The aim is to find the biaxial strain in the (001) plane that gives LiC (Immm) a volume per atom of 11.43 Å³, within 0.03 Å³. This is worked out with a series of calculations using CHGNet 0.3.0+D3(BJ) in the chgnet package. The choice is limited to the settings that can actually be calculated, namely -2.4, -1.2, 0, +1.2 and +2.4 %.

To begin with, a run at 0 % gives 11.73 Å³. With the current value too high, we can use a simple physical fact. Stretching a crystal usually gives it more volume. Following this, the search moves to -1.2 % and obtains 11.60 Å³. The linear estimate from the last two runs is about -2.8 %. The nearest setting to that is -2.4 %, and the run there gives 11.42 Å³. With this result inside the tolerance, the search is complete after three runs.